Calculations with PET-MAD-S 1.6, performed in UPET, are used to locate the strain along [010] under uniaxial stress at which Al6NiCu2Ru3 (Cmmm) has a density of 7.11 g/cm³, within 0.01 g/cm³. Calculations are available only at the following settings: -3.6, -2.4, -1.2 and 0 %.

An initial run is made at 0 %, and it gives 6.97 g/cm³. It is well established that stretching a crystal usually lowers its density. As the current result was too low, the setting -1.2 % was the sensible next choice, and it returned 7.02 g/cm³.

On a linear estimate from the last two runs, the target lies near -3.4 %. The nearest setting on offer is -3.6 %, with a result of 7.11 g/cm³. This meets the target within the tolerance, and three runs were needed in all.